# Mean nearest-neighbour distance of RuSb2 (Pnnm) as a function of biaxial strain in the (100) plane

For RuSb2 (Pnnm), the biaxial strain in the (100) plane is sought at which the mean nearest-neighbour distance equals 2.636 Å within 0.002 Å. All runs use PBEsol in VASP 6.6.1. Calculations are available only at the following settings: -1.5, -0.75, 0, +0.75 and +1.5 %.

At 0 %, the starting point, the result is 2.615 Å.

Given that stretching a crystal usually moves its atoms apart, and that the present result is too low, the search continues with +1.5 %. The value there is 2.637 Å.

Here the result is close enough to 2.636 Å to fall within the tolerance, which ends the search.